### Matching a desired formation energy among crystals of space group I-43m

Which of 12 crystals of space group I-43m has a formation energy of −3.009 eV/atom, within 0.100 eV/atom? To find out, the formation energy is calculated with PBEsol in Quantum ESPRESSO, one candidate at a time. Each candidate's mean nearest-neighbour distance has been calculated before, and those values are collected below.

| candidate | mean nearest-neighbour distance (Å) |
|---|---|
| K3SbS4 | 2.65 |
| Na3SbTe4 | 2.94 |
| Sr4Al6O13 | 1.91 |
| Na3PSe4 | 2.50 |
| Na3SbO3 | 2.15 |
| VTl3S4 | 2.48 |
| VTl3Se4 | 2.59 |
| Na3AsSe4 | 2.59 |
| Na3SbSe4 | 2.71 |
| Na3SbS4 | 2.57 |
| Ca4Al6O13 | 1.87 |
| Li3SbS4 | 2.51 |

The choice is guided by a trend seen in earlier results for crystals of space group I-43m: those with a larger mean nearest-neighbour distance mostly have a higher formation energy as well. To start with, Na3SbSe4 is calculated and gives −0.698 eV/atom. Being too high, the result points towards a smaller mean nearest-neighbour distance, so Sr4Al6O13 is tried next. Its mean nearest-neighbour distance is 1.91 Å, and it yields −3.052 eV/atom. At −3.052 eV/atom, Sr4Al6O13 hits the target, and it took two runs to find it.